Looking for a target mean nearest-neighbour distance among crystals that contain oxygen

The goal: among 14 crystals that contain oxygen, find a mean nearest-neighbour distance of 2.246 Å. Within 0.010 Å is fine. The mean nearest-neighbour distance comes from PET-OMat-S, run in UPET, candidate by candidate.

First, the mean atomic mass. We already have it for all of them:

```
candidate,structure,mean atomic mass (u)
GeSnO4,I4_1md,43
ZnSnO3,R-3,46
TiAlBi2O6,Fm-3m,59
La2VMnO6,Fm-3m,48
LaYSc2O6,P4/mmm,41
MgCd3O4,Pm,53
Zr2HfMoO8,P-4m2,49
Ba2NbSnO6,P4/mmm,58
Mg2ZnCdO4,Pm,36
MgSnO3,Pnma,38
AlGaFe4O8,F-43m,32
AgNbO3,R-3,50
Li2NbCo3O8,R-3m,29
LuOF,R-3m,70
```

Here is a useful trend. Among crystals that contain oxygen, when the mean atomic mass is higher, the mean nearest-neighbour distance is mostly larger too. Earlier results show this. We follow it.

Let's begin with LuOF. We get 2.271 Å. The value is too high, so we move to a lower mean atomic mass. We take Ba2NbSnO6 (58 u) and get 2.248 Å. That is close enough to 2.246 Å. We are done after two runs.